# Worked exercise: searching crystals that contain copper for a given electronic permittivity

Problem: among 13 crystals that contain copper, find one with an electronic permittivity within 0.080 of 8.970. Method: PBE, in VASP, calculating one candidate after another. We start from known values. The band gap of each candidate has been calculated before, and the table shows the results.

| candidate | structure | band gap (eV) |
|---|---|---|
| NbCu3SeS3 | R3m | 1.57 |
| YCuO2 | P6_3/mmc | 2.64 |
| ScGaCu2O4 | P2/m | 1.36 |
| LiCuHBr | R3m | 2.29 |
| TaCu3Te4 | P-43m | 1.15 |
| TaCu3Se3S | R3m | 1.64 |
| NaCu3SO | R3m | 1.93 |
| CuScO2 | P3m1 | 1.27 |
| BaCu2O2 | I4_1/amd | 1.43 |
| TaCu3S4 | P-43m | 1.93 |
| AlGaCu2O4 | P-3m1 | 1.20 |
| TaCu3Se4 | P-43m | 1.61 |
| CuScO2 | P6_3/mmc | 2.38 |

Earlier calculations on crystals that contain copper show that the electronic permittivity mostly decreases as the band gap increases. This rule, which we apply only to crystals that contain copper, guides the choice. Starting with NaCu3SO, we find an electronic permittivity of 5.190. The result is below the target. The next candidate should have a smaller band gap, so we take TaCu3Te4 (1.15 eV) and obtain 8.927. The result fits the target of 8.970, so this is the crystal we wanted. In all, the search took two runs.